We have 10 films that contain nitrogen and want the one whose ionisation energy is 5.152 eV, within 0.060 eV. Each candidate gets its own PBE+D3(BJ) calculation in VASP 6.6.1, one after another. The crystal structures were relaxed beforehand with PBE, and these calculations start from those structures. Earlier calculations provide the band gap for all of the candidates, collected in this table:

| candidate | crystal structure | film | band gap (eV) |
|---|---|---|---|
| GaAlN2(010) | Cm | 7.9 Å | 2.071 |
| Ge3N4(0001) | P6_3/m | 6.2 Å | 1.075 |
| Al2InP2N(010) | – | 12 Å, N at the surface | 0.538 |
| AlN(110) | zinc blende | 4.7 Å | 1.563 |
| Ge2N2O(010) | Cmc2_1 | 5.8 Å | 1.417 |
| Al3PN2(110) | Cmc2_1 | 15.1 Å | 2.361 |
| InN(11-20) | wurtzite | 7.2 Å | 0.517 |
| GaN(10-10) | wurtzite | 8.4 Å | 1.482 |
| AlGaPN(11-20) | R3m | 8.7 Å | 0.269 |
| InAlN2(100) | Pna2_1 | 14.4 Å | 0.925 |

What guides the choice is a trend in earlier results for films that contain nitrogen: where the band gap is larger, the ionisation energy is mostly higher too. Beginning with Al3PN2(110), we get an ionisation energy of 5.659 eV. The value lies above the target. A crystal with a smaller band gap should help, so AlN(110) (1.563 eV) is next, giving 5.165 eV. So this is the crystal we were looking for.